A search over the strain along [110] under uniaxial stress for a chosen mean nearest-neighbour distance of ZrPtGe (half-Heusler)

For ZrPtGe (half-Heusler), the goal is a mean nearest-neighbour distance of 2.6434 Å within 0.0010 Å, and PBEsol calculations in GPAW are used to find the strain along [110] under uniaxial stress that achieves it. Only the settings -3, -2, -1 and 0 % were available for the calculations, and any answer must be drawn from them.

A first calculation at -3 % gives 2.6269 Å.
The value so far was too low. Because stretching a crystal usually moves its atoms apart, the next run used -1 %, which gave 2.6437 Å.
The value is therefore acceptable, and the search concludes after two runs in total.